Calculations with r2SCAN in VASP 6.6.1 are used to find the pressure at which the lattice parameter a of SrTi2SnO6 (P4/mmm) comes to 3.8870 Å, to within 0.0010 Å. Calculations are available only at 0, 1.5, 3 and 4.5 GPa.

Starting at 0 GPa, the calculation gives 3.9160 Å. Pressure usually shortens the lattice parameters, as is known. As the value so far is too high, the search continues with 3 GPa, which produces 3.8961 Å. A linear estimate from the last two runs places the target at about 4.4 GPa. The run is made at 4.5 GPa, the nearest available setting, and gives 3.8868 Å. The result meets the target of 3.8870 Å within the tolerance, so the search stops after three runs.